Calculations with revPBE in VASP were used to find the volume per atom at which Sn (fcc) attains a pressure of -1.6 GPa, within 0.5 GPa. No settings other than 25.224, 27.517, 29.809, 30.956 and 32.103 Å³ can be used in the calculations.

Initially, a value of -2.8 GPa was obtained at 30.956 Å³.

The result up to this point was too low. This, together with the fact that a smaller volume means a higher pressure, led to 29.809 Å³ being calculated next, and -1.6 GPa was obtained. The value agrees with the target of -1.6 GPa within the tolerance, and the search was therefore stopped after two runs.